The question is which of 16 tungsten vacancies reaches a defect formation energy of 2.91 eV, within 0.20 eV. I compute the candidates one by one with MACE-MPA-0 in MACE. From earlier calculations, I already have the maximum shift of a host atom for every candidate:

| candidate | crystal structure | defect | max. shift of a host atom (Å) |
|---|---|---|---|
| Ta2WC3 | Cmcm | W vacancy, cell of 23 atoms | 0.131 |
| W2MoN3 | P-6m2 | W vacancy, +2% biaxial strain in the (0001) plane, cell of 23 atoms | 0.127 |
| TaWSi4 | C2/m | W vacancy, cell of 35 atoms | 0.040 |
| TiWN | P3m1 | W vacancy, cell of 26 atoms | 0.095 |
| Ta2W2CN | P2/m | W vacancy, cell of 23 atoms | 0.081 |
| Cr2W2CN | P4mm | W vacancy (next to 4 C and 1 N), cell of 23 atoms | 0.140 |
| TaWN2 | Imm2 | W vacancy, cell of 31 atoms | 0.095 |
| WMoSi4 | P2_1/m | W vacancy, cell of 23 atoms | 0.057 |
| Nb2W3 | Fmmm | W vacancy (14-fold site), cell of 34 atoms | 0.044 |
| Fe2WB3 | Amm2 | W vacancy, cell of 35 atoms | 0.114 |
| TaW7N8 | Pm | W vacancy (site 2 of 7), cell of 31 atoms | 0.129 |
| TiAlWC | P-3m1 | W vacancy, cell of 31 atoms | 0.107 |
| ZrWN2 | P-6 | W vacancy (site 3 of 3), cell of 35 atoms | 0.265 |
| Ti2WSi6 | C222 | W vacancy, cell of 35 atoms | 0.113 |
| W3Mo5 | C2/m | W vacancy (next to 5 Mo and 3 W), cell of 31 atoms | 0.037 |
| Al8CuPtW2 | P4/mmm | W vacancy (next to 8 Al and 2 Pt), cell of 23 atoms | 0.182 |

Earlier results for tungsten vacancies show that those with a larger maximum shift of a host atom mostly have a lower defect formation energy. I used this to choose among the candidates.

The first candidate is the W vacancy in TiAlWC, with a defect formation energy of 2.01 eV. That is too low, so I take a crystal with a smaller maximum shift of a host atom next: the W vacancy in WMoSi4, with 0.057 Å. It gives 2.91 eV. It matches the target of 2.91 eV, so the search ends with this crystal.